Which pressure yields a minimum direct gap of 3.205 eV (within 0.009 eV) for Sr2ZrTiO6 (I4/m)? We answer with r2SCAN+rVV10 calculations in the unnamed plane-wave code. Runs are possible at 0, 2, 4, 6 and 8 GPa, and at no other setting.

A first run at 0 GPa returns 3.162 eV. We start at the end of the available settings, and the value comes out too low. The remaining settings all lie on one side, so we take 4 GPa next and find 3.252 eV.

The last two runs, joined by a straight line, reach the target near 1.9 GPa. The run at 2 GPa, the nearest setting, returns 3.208 eV. This matches the target 3.205 eV within the tolerance, so no further run is needed. The search uses three runs.

Here are all the runs from the steps above, listed in the order in which they run.

```
pressure (GPa),minimum direct gap (eV)
0,3.162
4,3.252
2,3.208
```